This search addresses the strain along [001] under uniaxial stress at which YSc2GaN4 (C2/m) attains a minimum direct gap of 0.73 eV (tolerance 0.01 eV), using VASP 6.6.1 at the r2SCAN level. Prior to these calculations, all structures were relaxed with PBEsol. The search was confined to the discrete settings -3.6, -2.4, -1.2 and 0 %.

The search is started at 0 %, where 0.88 eV is obtained. The value from the first run at an extreme setting was found to be too high, which left settings on one side only. -2.4 % was taken next and gave 0.73 eV. The result falls within the tolerance, and the search was terminated at this point.